The aim is to find, among 13 crystals that contain nitrogen, one with a minimum direct gap of 1.293 eV within 0.100 eV. Candidates are calculated one after the other with LAK in VASP 6.6.1. All calculations start from structures relaxed with rev-vdW-DF2.

For all candidates, the mean atomic mass is known in advance:

```json
[
  {"candidate": "CuBiHN", "structure": "R3m", "mean atomic mass (u)": 71.89},
  {"candidate": "AlB3N4", "structure": "Pmm2", "mean atomic mass (u)": 14.43},
  {"candidate": "HgAsI2N", "structure": "Amm2", "mean atomic mass (u)": 108.66},
  {"candidate": "CuBiNCl", "structure": "R3m", "mean atomic mass (u)": 80.50},
  {"candidate": "BN", "structure": "R3m", "mean atomic mass (u)": 12.41},
  {"candidate": "Al3B5N8", "structure": "Pmm2", "mean atomic mass (u)": 15.44},
  {"candidate": "ScBN2", "structure": "Pmm2", "mean atomic mass (u)": 20.95},
  {"candidate": "GaB3As2N2", "structure": "Pmm2", "mean atomic mass (u)": 35.00},
  {"candidate": "B2SbN3", "structure": "C2/m", "mean atomic mass (u)": 30.90},
  {"candidate": "Al3Ga5N8", "structure": "Pmm2", "mean atomic mass (u)": 33.85},
  {"candidate": "InB3N4", "structure": "Pmm2", "mean atomic mass (u)": 25.41},
  {"candidate": "CuBiNF", "structure": "R3m", "mean atomic mass (u)": 76.38},
  {"candidate": "B5SbN6", "structure": "Cm", "mean atomic mass (u)": 21.65}
]
```

Among crystals that contain nitrogen, a higher mean atomic mass has mostly gone with a smaller minimum direct gap in earlier results, and the search uses this as a guide. For the first candidate, BN, the minimum direct gap comes out as 5.497 eV. The result exceeds the target. The next candidate therefore has a higher mean atomic mass: CuBiNCl (80.50 u), which gives 0.807 eV. A linear estimate from the last two results places the target near a mean atomic mass of 73.44 u. The closest remaining candidate is CuBiHN, at 71.89 u, with 0.514 eV. Against the rule of thumb, the value for CuBiHN departs from the target. The mean atomic mass is therefore only a partial guide, and the search continues. Being below the target, this calls for a lower mean atomic mass. Al3Ga5N8, at 33.85 u, gives 2.301 eV. The value is too high, so we turn to GaB3As2N2, whose mean atomic mass is higher at 35.00 u. Its result is 1.321 eV. With a result inside the tolerance, this is the crystal sought, found after five runs.